We look for the pressure that brings the density of TiSi2O6 (C2) to 2.60 g/cm³ within 0.04 g/cm³, calculating with SevenNet-0 in SevenNet 0.13.0. Within this protocol, a run can be made at each of 0, 2.5, 5, 7.5 and 10 GPa, and at no setting outside this list.

Run 1 is made at 0 GPa. It gives 2.33 g/cm³.

The value so far is too low. Since pressure raises the density, the next run moves to 5 GPa, which gives 2.81 g/cm³.

A straight line through the last two runs reaches the target at about 2.8 GPa. The nearest available setting is 2.5 GPa, which gives 2.58 g/cm³.

With this the target of 2.60 g/cm³ is met within the tolerance, and the search is complete.